A target ionisation energy among films that contain zinc

Task: find, among 10 films that contain zinc, a crystal whose ionisation energy is 4.54 eV (tolerance 0.07 eV). Method: PBEsol+D3(BJ), program: GPAW, one candidate per run. The crystal structures had been relaxed with PBEsol beforehand.

The table gives the band gap of the candidates, taken from earlier calculations.

| candidate | crystal structure | film | band gap (eV) |
|---|---|---|---|
| Zn3HgS4(010) | Cm | 3.9 Å | 2.68 |
| MgZnTe2(11-20) | P3m1 | 11.0 Å | 2.08 |
| MgZn3O4(11-20) | P3m1 | 4.9 Å | 1.89 |
| ZnCdSeS(11-20) | R3m | 8.1 Å | 1.75 |
| ZnCd2SeS2(100) | Imm2 | 6.1 Å | 1.79 |
| Zn2Hg2TeS3(11-20) | – | 8 Å, Te at the surface | 1.47 |
| KLiZnS2(100) | I-4m2 | 5.9 Å | 1.39 |
| ZnSiO3(100) | C2/m | 11.8 Å | 1.52 |
| LiZnP(110) | – | 8 Å, Li at the surface | 1.28 |
| ZnS(11-20) | wurtzite | 7.6 Å | 2.71 |

Within films that contain zinc, earlier results show that candidates with a larger band gap mostly have a higher ionisation energy. The next candidate is chosen accordingly.

The search begins with LiZnP(110), which gives 4.05 eV. Too low, so a larger band gap is chosen: ZnSiO3(100), at 1.52 eV. Result: 6.42 eV. Fitting a straight line to the last two results gives a band gap of roughly 1.33 eV. Of those left, KLiZnS2(100) (1.39 eV) is nearest, and its value is 4.52 eV. This is the crystal that was looked for. The search took three runs.